The aim is to find the share of In replaced by Al that brings the volume per atom of In8Sb3As2P3 (Pm) to 24.1 Å³ within 0.2 Å³. We calculate this with PET-OMAD-S in UPET. We compute this quantity only at 0, 12.5, 62.5, 87.5 and 100 %.

At 0 %, the calculation yields 29.3 Å³.

The search starts at one end of the range, where the value turns out too high. The remaining settings all lie on one side, and the run with 12.5 % returns 28.6 Å³.

From a linear estimate, the target lies at about 93 %. The nearest setting we can use is 87.5 %, and it yields 24.6 Å³.

The straight line through the two most recent points crosses the target at roughly 97 %. Running at 100 %, as close as the settings allow, gives 24.0 Å³.

The result meets the tolerance, and no further runs are needed.